At which share of Se replaced by Br does the lattice parameter b of Cd3Se2S (Cm) reach 4.355 Å? We allow a tolerance of 0.004 Å and find the answer with r2SCAN calculations in the unnamed plane-wave code. To answer this, we work with a short list of settings: 0, 8.33, 12.5 and 25 %. No other settings can be used for the runs.

The first run, at 12.5 %, gives 4.304 Å. This is too low. From one run alone we cannot tell which way to move, so a second run is made at 25 %. It gives 4.356 Å. This run, at 25 %, gives 4.356 Å and so meets the target. We are done after two runs. To hit 4.355 Å exactly, we would need a setting of about 24.76 %, as an interpolation between the runs shows.